Among 14 crystals that contain strontium, one with a transverse speed of sound of 0.978 km/s is sought. The tolerance is 0.070 km/s. Candidates are calculated one after the other with PET-OMat-S+D3(BJ) in UPET. The table below gives the known mean atomic mass of each candidate.

```json
[
  {"candidate": "SrH2", "structure": "fluorite", "mean atomic mass (u)": 29.88},
  {"candidate": "Sr2CaGa3Sn3H3", "structure": "R3", "mean atomic mass (u)": 65.30},
  {"candidate": "Sr2AlIn3S8", "structure": "Pm", "mean atomic mass (u)": 57.37},
  {"candidate": "Sr2VGaO6", "structure": "Fm-3m", "mean atomic mass (u)": 39.19},
  {"candidate": "Sr3AsCl3", "structure": "Pm-3m", "mean atomic mass (u)": 63.45},
  {"candidate": "Sr2P2CCl2", "structure": "C2/m", "mean atomic mass (u)": 45.73},
  {"candidate": "SrBiBrO2", "structure": "Cmcm", "mean atomic mass (u)": 81.70},
  {"candidate": "SrMgSe2", "structure": "R-3m", "mean atomic mass (u)": 67.47},
  {"candidate": "Cs5Sr2Bi3", "structure": "I4/mmm", "mean atomic mass (u)": 146.67},
  {"candidate": "Sr3SbCl3", "structure": "Pm-3m", "mean atomic mass (u)": 70.14},
  {"candidate": "SrTe2", "structure": "Pa-3", "mean atomic mass (u)": 114.27},
  {"candidate": "Sr4SeS3", "structure": "Pm-3m", "mean atomic mass (u)": 65.70},
  {"candidate": "Sr4Se3S", "structure": "Pm-3m", "mean atomic mass (u)": 77.43},
  {"candidate": "SrBiIO2", "structure": "Cmcm", "mean atomic mass (u)": 91.10}
]
```

The candidates are crystals that contain strontium. For such crystals that contain strontium, earlier results link a higher mean atomic mass with a lower transverse speed of sound in most cases. The choice relies on this link.

The search starts with SrMgSe2. The result is 2.599 km/s. The result is too high. Next comes SrTe2, with a higher mean atomic mass of 114.27 u. Its value is 0.940 km/s. That is the crystal looked for. No further candidates are needed.